### Search of crystals that contain germanium for a wanted Young's modulus

Here the task is to pick, out of 10 crystals that contain germanium, one whose Young's modulus is 147 GPa, within 9 GPa. Each candidate is run separately with PBEsol in the unnamed code.

For each candidate, the formation energy is available from earlier calculations:

```
candidate,formation energy (eV/atom)
Si4GeC5 (P3m1),-0.134
Ti3NbSi2Ge2 (Pmmm),-0.510
MgCdGe (half-Heusler),-0.110
Ti6SiGe2 (P-62m),-0.720
Pt6SiGe2 (P-62m),-0.487
SiGe2Pb3 (P3m1),0.344
Si3Ge3N8 (Cc),-0.676
Pd6SiGe2 (P-62m),-0.660
CoGe2 (fluorite),-0.210
Si2Ge3C (P3m1),0.395
```

Going by earlier results for crystals that contain germanium, those with a higher formation energy mostly have a lower Young's modulus. This guides which one to try.

First up is Si3Ge3N8, which gives 273 GPa. To bring the value down, CoGe2 is next, as its formation energy is higher (−0.210 eV/atom). The result is 113 GPa. Too low. Moving to a lower formation energy, the next candidate is Pt6SiGe2 at −0.487 eV/atom, giving 129 GPa. The value falls short, so the choice falls on Ti3NbSi2Ge2, which has a lower formation energy of −0.510 eV/atom. It gives 126 GPa. Here Ti3NbSi2Ge2 breaks the rule of thumb, moving away from the target, so more than formation energy matters. Since the result is below the target, I picked Pd6SiGe2, with a lower formation energy of −0.660 eV/atom, and got 150 GPa. Close enough: this is the crystal that was wanted.